# Tuning the volume per atom of Y (hcp) by pressure

The question is at which pressure the volume per atom of Y (hcp) comes to 29.845 Å³ to within 0.400 Å³. It is answered by calculations with MEAM in LAMMPS. Calculations can be carried out at the following settings only: 0, 2, 4 and 8 GPa.

Starting at 8 GPa, the calculation yields 28.924 Å³. At this stage the result is too low, and pressure lowers the volume per atom. Setting 4 GPa is therefore run next. It gives 30.719 Å³. At this point the search stops without success. The results for the adjacent settings 4 GPa and 8 GPa lie on either side of the target of 29.845 Å³, but neither is within the tolerance. Setting 4 GPa is the closer, with 30.719 Å³. Drawing a straight line between the two results gives about 5.9 GPa for the target.